### Target elastic constant C12 among crystals that contain gallium

Which of 11 crystals that contain gallium has an elastic constant C12 of 149.3 GPa, within 4.0 GPa? Candidates are calculated one at a time with PBE in VASP.

The formation energy of each candidate is known from earlier calculations. The values are listed below.

```
candidate,structure,formation energy (eV/atom)
GaBP2,P3m1,-0.1368
ScGaO3,R32,-2.6288
GaIn3Sb4,P-43m,-0.1221
AlGaCu2O4,P-3m1,-1.6892
GaCo4AuS8,F-43m,-0.4283
GaAlAs2,P3m1,-0.4072
AlGa2As3,P3m1,-0.3941
Ga3B2SbAs4,R3m,0.0837
Ga2In3P5,I-4m2,-0.2844
GaN,zinc blende,-0.4619
Al2GaInSb4,P-42m,-0.1442
```

We rely on a trend found in earlier results for crystals that contain gallium. A higher formation energy there mostly comes with a lower elastic constant C12. This trend informs which candidate to try.

1. The search starts with GaCo4AuS8, which gives 81.0 GPa.
2. The result is below the target. A lower formation energy is chosen next: AlGaCu2O4, with −1.6892 eV/atom, which gives 76.3 GPa.
3. Contrary to the expected trend, AlGaCu2O4 lies further from the target. The formation energy alone does not decide the outcome. Since the value is too low, ScGaO3 is taken next for its lower formation energy of −2.6288 eV/atom. The result is 146.8 GPa.

The result agrees with the target of 149.3 GPa within the tolerance. This crystal is the one looked for.